Target: a transverse strain of -0.252 % for CdSn2O3 (C2/m), within 0.060 %. To get there, the strain along [010] under uniaxial stress is changed and each run is calculated in the unnamed plane-wave code with r2SCAN. Runs can be done only at -2.4, -1.2, +1.2 and +2.4 %.

At -1.2 % the result is 0.284 %.

Current value too high. As a crystal that is stretched in one direction usually shrinks across it, +1.2 % is the setting to try now. It gives -0.276 %.

Close enough to -0.252 %. Stopped after two runs.

Interpolation between the runs puts exactly -0.252 % at about +1.10 %.